# Which pressure gives the wanted lattice parameter a for Nb (bcc)

The lattice parameter a of Nb (bcc) should come to 3.202 Å, within 0.005 Å. I searched for the pressure that does this, using PBEsol in the unnamed code. We can only run it at 0, 5, 10, 15 and 20 GPa.

The starting point was 0 GPa, which gave 3.270 Å. The value so far is too high. We know that pressure usually shortens the lattice parameters. So I tried 10 GPa next. It gives 3.216 Å.

Right direction, not far enough. I moved on to 20 GPa, and got 3.171 Å. From the last two runs, a linear estimate gives roughly 13.1 GPa. So I ran 15 GPa, the nearest setting. That gave 3.192 Å. I could not reach 3.202 Å. The neighbouring settings 10 GPa and 15 GPa bracket it, but both results are outside the tolerance. 15 GPa is closest, with 3.192 Å. A straight line between them crosses the target near 12.9 GPa.